## Setting the density of Mn2Te3 (R-3c) by means of biaxial strain in the (0001) plane

This section looks for the biaxial strain in the (0001) plane that gives Mn2Te3 (R-3c) a density of 7.499 g/cm³, within 0.020 g/cm³. All runs use PBEsol in VASP 6.6.1. Calculations are available only at -1.6, -0.8, 0, +0.8 and +1.6 %.

The search starts at 0 %. The result is 7.433 g/cm³. A result that is too low calls for a change of setting. The change is chosen because stretching a crystal usually lowers its density. −1.6 % is taken next. It yields 7.592 g/cm³. The straight line through the last two points gives −0.66 %. The nearest possible setting is −0.8 %. There the value is 7.511 g/cm³. The tolerance is met. The search took three runs in total.